At which pressure does the volume per atom of Sn (Pm-3m) come to 27.399 Å³, within 0.200 Å³? We answer this with calculations using SCAN in VASP 6.6.1. The settings available for the runs were 0, 2, 4 and 8 GPa, and no others.

Our first run is at 0 GPa, and it comes out at 28.380 Å³. The value so far is too high. Since pressure lowers the volume per atom, the next setting should lie on the side that corrects this, so we try 2 GPa, which gives 27.509 Å³. The result is within the tolerance, so the search is complete after two runs in total.